Finding the strain along the line at right angles to a shortest lattice vector under uniaxial stress that gives MoSe2 (single layer) a chosen band gap

The question is which strain along the line at right angles to a shortest lattice vector under uniaxial stress brings the band gap of MoSe2 (single layer) to 1.374 eV, within 0.006 eV. Calculations with PBE in Quantum ESPRESSO answer it. Runs are possible only at -1.2, 0, +1.2 and +2.4 %.

Run one is at 0 %. It gives 1.456 eV. The result lies above the target. With one point, the trend is unknown. The next run, at -1.2 %, gives 1.504 eV. Fitting a straight line to the last two points puts the target at about +2.0 %. The run at +2.4 %, the nearest option, gives 1.375 eV. The value falls inside the tolerance. The search took three runs in all.